At which share of In replaced by Ga does the volume per atom of InS (Pnnm) come to 23.1 Å³, within 0.2 Å³? This was determined from PBEsol calculations in VASP. Calculations can be carried out at 0, 25, 50, 75 and 100 % only.

The first run, at 25 %, gives 22.2 Å³. Too low a value is obtained. To find the direction, a further run was made at 50 %, with a result of 21.3 Å³. Since the last step went the wrong way, 0 % was used next and gives 23.1 Å³. The target of 23.1 Å³ is thus met within tolerance, and the search stops here.